### Selection of a crystal by longitudinal speed of sound from crystals that contain bismuth

We sought, among 15 crystals that contain bismuth, a crystal with a longitudinal speed of sound of 5.4 km/s to within 0.1 km/s. Candidates were calculated one after another with SevenNet-0 using SevenNet.

The following table gives the volume per atom of the candidates, taken from earlier calculations.

```
candidate,volume per atom (Å³)
Sn4BiSb3O14 (R-3m),13.72
Li2Pt4BiAsO8 (P4mm),13.24
CoSnBi2O6 (R3),13.90
Sr2ScBiO6 (P4/mmm),14.73
Ga6BiPO14 (R3m),12.11
Na6BiAs (P-6m2),28.89
FeSnBi2O6 (R3),13.98
NaBiSeS (Pmn2_1),25.32
Li2NbBiO6 (R-3),11.75
Al3BiO6 (R3),10.17
TlBiF4 (P-42_1m),22.80
AlFeBi2O6 (R3),11.97
YBi2 (Cmce),30.70
LiBiO3 (R-3c),12.69
La4BiSb (I4mm),33.65
```

Earlier results for crystals that contain bismuth show that those with a larger volume per atom mostly have a lower longitudinal speed of sound. This trend was used to guide the choice among the candidates.

1. The calculation for LiBiO3, taken first, gives 4.9 km/s.
2. Since the result is too low, Li2NbBiO6, whose volume per atom is smaller at 11.75 Å³, was calculated next, giving 5.4 km/s.

The result for Li2NbBiO6, 5.4 km/s, lies within the tolerance, and the search ends after two runs.